We searched for the biaxial strain in the (001) plane that brings the strain normal to the plane of ZrSi (Pnma) to 0.7 % within 0.2 %, using PBEsol in SIESTA. No setting other than -3, -1.5, +1.5 and +3 % can be run.

First result: -0.7 %, at +1.5 %.

The current value is too low. A crystal that is stretched in a plane usually gets thinner across it, so -1.5 % is the next choice, and it gives 0.8 %.

The target, 0.7 %, is met within tolerance, and the search ends.